### Locating a target minimum direct gap among crystals of three elements

The question here is which of 12 crystals of three elements has a minimum direct gap of 1.80 eV, within 0.08 eV. The minimum direct gap is calculated with PBE in VASP, one candidate at a time. The following table gives the known mean atomic mass for every candidate.

| candidate | structure | mean atomic mass (u) |
|---|---|---|
| CaZnTe2 | R-3m | 90 |
| K6ZnS4 | P6_3mc | 39 |
| ZrSi2N4 | Cc | 29 |
| Ca2FeH6 | Fm-3m | 16 |
| Al7Sb4P3 | Imm2 | 55 |
| BaMgS2 | R-3m | 56 |
| ScAl5N6 | R32 | 22 |
| In4Si3O12 | I-43d | 39 |
| Ca2Zn3O5 | Immm | 36 |
| AlGa2As3 | Cm | 65 |
| ScAlO3 | P3m1 | 24 |
| Zn5TeS4 | I-4m2 | 58 |

Earlier results help here. Among crystals of three elements, those whose mean atomic mass is higher mostly have a minimum direct gap that is smaller, and this guides the choice.

The first candidate is Ca2Zn3O5, and its minimum direct gap comes out as 1.41 eV. Since the result is too low, we move to ScAlO3, whose mean atomic mass of 24 u is lower. Its result is 3.25 eV. Joining the two most recent results by a straight line, the target should lie at a mean atomic mass of roughly 33 u. We therefore try ZrSi2N4 (29 u) and obtain 1.94 eV. A search of this kind can end without a result, and this one did. The rule that steered the search, together with the values already obtained, places the wanted mean atomic mass between 29 u and 36 u. None of the remaining candidates lies in that interval, and the closest result, 1.94 eV, belonged to ZrSi2N4.